Find which of 12 films with (010) faces has a density of states near the Fermi level within 0.04 states/eV per atom of 0.39 states/eV per atom. Each candidate is calculated in turn, using PBE in VASP 6.6.1.

The following table lists the mean nearest-neighbour distance for each candidate, taken from earlier calculations.

| candidate | crystal structure | film | mean nearest-neighbour distance (Å) |
|---|---|---|---|
| Ta2WMo2(010) | Cm | 4.5 Å | 2.596 |
| TiPtGe2(010) | Pmc2_1 | 19.4 Å | 2.559 |
| TiTaNbC3(010) | Imm2 | 8.9 Å | 2.131 |
| Fe3Sn2Sb4(010) | – | 10 Å, Sn at the surface | 2.552 |
| TiMo4(010) | Fmmm | 4.5 Å | 2.563 |
| CoRhAs(010) | Pnma | 3.8 Å | 2.421 |
| CuSe2(010) | Pnnm | 12.5 Å | 2.442 |
| ZrHfN(010) | Cmmm | 11.5 Å | 2.227 |
| TaNbN2(010) | Pmc2_1 | 17.2 Å | 2.029 |
| PdPtSi2(010) | P2_1/m | 3.6 Å | 2.432 |
| TiAlAs(010) | Fdd2 | 6.7 Å | 2.617 |
| TiMo2(010) | Fmmm | 9.1 Å | 2.689 |

For films with (010) faces, earlier results show the density of states near the Fermi level is mostly higher where the mean nearest-neighbour distance is larger. That points the way. We begin with TiPtGe2(010), which gives 0.70 states/eV per atom. The value is too high. Moving to a smaller mean nearest-neighbour distance, CoRhAs(010) (2.421 Å) gives 1.25 states/eV per atom. CoRhAs(010) does not follow the rule of thumb: its result lies further from the target. Other factors besides the mean nearest-neighbour distance matter, and we continue. Since the value exceeds the target, we choose a smaller mean nearest-neighbour distance: TaNbN2(010) (2.029 Å), which gives 0.37 states/eV per atom. The result agrees with the target of 0.39 states/eV per atom within the tolerance, so this is the crystal sought.